# Search among crystals of space group P3m1 for a given isotopically pure lattice thermal conductivity at 300 K

The aim is to find which of 8 crystals of space group P3m1 has an isotopically pure lattice thermal conductivity at 300 K of 45.28 W/(m K), within 1.00 W/(m K). The isotopically pure lattice thermal conductivity at 300 K is calculated for one candidate at a time with PET-OMAD-S in UPET 0.3.1. The table lists the Debye temperature of each candidate, taken from earlier calculations.

\begin{tabular}{lr}
\hline
candidate & elastic Debye temperature (K) \\
\hline
ZnCdTe2 & 183.34 \\
ZrGeC2 & 411.23 \\
GaB2Sb3 & 307.61 \\
MgCd2Se3 & 184.68 \\
Al2Ga4As3P3 & 365.01 \\
Al6Sb2AsP3 & 359.49 \\
BeCd2Se3 & 214.79 \\
Zn3CdSeS3 & 286.05 \\
\hline
\end{tabular}

The choice is guided by earlier results for crystals of space group P3m1: a higher isotopically pure lattice thermal conductivity at 300 K is mostly found where the Debye temperature is higher. Starting with BeCd2Se3, the result is 3.23 W/(m K). Since the value is below the target, a crystal with a higher Debye temperature is chosen next. This is Al2Ga4As3P3 (365.01 K), which gives 29.67 W/(m K). Below target. Next is ZrGeC2, chosen for its higher Debye temperature (411.23 K), with the result 45.15 W/(m K). This is within the tolerance. The search ends after three runs with this crystal.